Among 9 crystals that contain tin, one with an effective electron mass of 0.180 mₑ, within 0.010 mₑ, is sought. Candidates are calculated one at a time with r2SCAN in VASP. The band gap of each candidate, known from earlier calculations, is listed below.

| candidate | structure | band gap (eV) |
|---|---|---|
| SnPb3F12 | P4/mmm | 2.3 |
| SnSeS | I2_12_12_1 | 2.0 |
| HfNiSn | half-Heusler | 0.5 |
| ZrSnPb2O6 | R3m | 3.5 |
| Ge4SnTe2Se3 | I4mm | 0.4 |
| SnO2 | Pbca | 2.0 |
| MgAg2SnSe4 | I-42m | 0.4 |
| SnSiO4 | Pmn2_1 | 2.9 |
| Si3SnO8 | P2/m | 3.9 |

The choice is guided by earlier results for crystals that contain tin, in which the effective electron mass is mostly larger where the band gap is larger.

The calculation for SnSiO4, taken first, yields 0.324 mₑ. Too high. Moving to a smaller band gap, the next candidate is SnSeS (2.0 eV), which gives 0.314 mₑ. Since the result lies above the target, the next candidate should have a smaller band gap. The choice is HfNiSn (0.5 eV), giving 0.532 mₑ. For HfNiSn, the result departs from the target despite the rule of thumb. The band gap is evidently not the only factor, and the search proceeds. Since the result is too high, Ge4SnTe2Se3 is taken next, with its smaller band gap of 0.4 eV. It gives 0.179 mₑ. With this value inside the tolerance, the search is complete after four runs.